Here, 12 films with (110) faces are candidates, and the task is to find one whose surface energy is 0.81 J/m², within 0.03 J/m². Surface energy is calculated for each in turn with SevenNet-l3i5+D3(BJ) in SevenNet 0.13.0. For the candidates, earlier calculations provide the mean nearest-neighbour distance listed here.

```
candidate      crystal structure    film  mean nearest-neighbour distance (Å)
CaSe(110)              rock salt   4.2 Å                               2.7891
NaF(110)               rock salt  13.1 Å                               2.2786
InCuSe2(110)               I-42d   4.2 Å                               2.4387
MgSiAs2(110)               I-42d   4.2 Å                               2.3538
RbBr(110)              rock salt   9.9 Å                               3.4254
HfSiO4(110)                F-43m   5.9 Å                               1.6883
AlAgS2(110)                I-42d   9.9 Å                               2.2948
Ta2O5(110)                  Cmmm   7.4 Å                               1.8875
TiO2(110)                   Pbcn  10.5 Å                               1.8517
CsRbClF(110)                P4mm  12.6 Å                               2.8599
In2Si2O7(110)               C2/m  10.5 Å                               1.7308
NbBiTe4(110)                Imma   5.7 Å                               2.7345
```

Earlier results for films with (110) faces show that those with a larger mean nearest-neighbour distance mostly have a lower surface energy, and this guides the choice.

1. For the first candidate, InCuSe2(110), the result is 0.47 J/m².
2. Too low. Next comes Ta2O5(110), whose mean nearest-neighbour distance is smaller at 1.8875 Å, and it gives 0.80 J/m².

This matches the target of 0.81 J/m² within the tolerance, and after two runs the crystal sought has been found.